The question: at which pressure does the volume per atom of Si5GeC6 (P3m1) reach 11.12 Å³, within 0.02 Å³? We answer it with GFN1-xTB calculations in tblite 0.8.0. The setting is limited to a fixed set. It can take 0, 2, 4 and 6 GPa, and nothing in between.

We start at 0 GPa. The result is 11.45 Å³. So far the value is too high. Physics helps here: pressure lowers the volume per atom. The next run therefore uses 2 GPa and gives 11.34 Å³. A straight line through the last two runs reaches the target at about 6.0 GPa. The nearest available setting is 6 GPa. It gives 11.13 Å³. The tolerance is met, and no further run is needed.